We searched for the biaxial strain in the (0001) plane that brought the density of GaAlN2 (R3m) to 4.68 g/cm³, within 0.01 g/cm³, using PET-MAD-S 1.6 calculations in UPET 0.3.1. The available settings were -1.6, -0.8, 0, +0.8 and +1.6 %, and no runs were made at other values.

We started at 0 %, which gave 4.75 g/cm³. Because stretching a crystal usually lowers its density, a value that was too high pointed towards +1.6 %. The run at +1.6 % gave 4.62 g/cm³.

Drawing a straight line through the last two results gave about +0.86 % for the target. The run at +0.8 %, the nearest possible setting, gave 4.68 g/cm³. The value fell within the tolerance around the target of 4.68 g/cm³, which ended the search.